The question is at which share of S replaced by Se the mean nearest-neighbour distance of WS2 (single layer) reaches 2.4835 Å, within 0.0060 Å. Calculations with rev-vdW-DF2 in VASP answer it. Only the settings 0, 16.7, 66.7, 83.3 and 100 % are available for runs.

Run one is at 0 %. It gives 2.4139 Å. The first setting tried was the outermost one available. The value it produced was too low. Only one direction is left open. The next run uses 16.7 % and returns 2.4267 Å. A straight line through the two latest points reaches the target at roughly 91 %. The setting 83.3 % comes closest. The run there gives 2.4836 Å. This lies within the tolerance, and the search ends.